A search among crystals of space group I4/mmm that contain selenium for a given Young's modulus

Among 11 crystals of space group I4/mmm that contain selenium, one with a Young's modulus of 54 GPa, within 1 GPa, is sought. Calculations with PET-OMAD-S in UPET 0.3.1 are run one candidate at a time.

Earlier calculations give the formation energy of each candidate. The table lists these values.

```
candidate      formation energy (eV/atom)
AgTe2Se                           −0.0338
Te5Se3                             0.0275
Sn4Pb4TeSe3S4                     −0.4532
Sn4PbSe5                          −0.4593
Hg5Te4Se                          −0.0682
Sn5Te4Se                          −0.3146
Pb5SeS4                           −0.5408
TlCu2Se2                          −0.2364
AgTeSe2                           −0.0190
BaCu2Se2                          −0.8753
Cd2SnSe3                          −0.4600
```

For crystals of space group I4/mmm that contain selenium, earlier results link the formation energy and the Young's modulus. A higher formation energy mostly means a lower Young's modulus. The choice of candidates follows this rule.

We start with AgTe2Se, which gives 58 GPa. The result is above the target. The next choice is Te5Se3, with a higher formation energy of 0.0275 eV/atom. It gives 41 GPa. A linear estimate from the last two results gives a formation energy of about −0.0194 eV/atom. The closest remaining candidate is AgTeSe2, at −0.0190 eV/atom. It gives 54 GPa. This is the crystal we were looking for. No more candidates are needed.